The target was a lattice parameter b of 3.083 Å, within 0.001 Å, for Sc4Al3InN8 (P2/m), to be reached by choosing the share of Al replaced by Ga. The calculations were done with PET-OMAD-S in UPET 0.3.1. No runs were possible at settings other than 0, 33.3, 66.7 and 100 %.

The search began at 0 %, which gave 3.067 Å. The value from the first run, made at the edge of the available settings, was too low. This left settings on one side only. 66.7 % came next and gave 3.086 Å. With the target between the values at 0 % and 66.7 %, the next setting was 33.3 %, which gave 3.083 Å. Since this lay within the tolerance, the search was complete.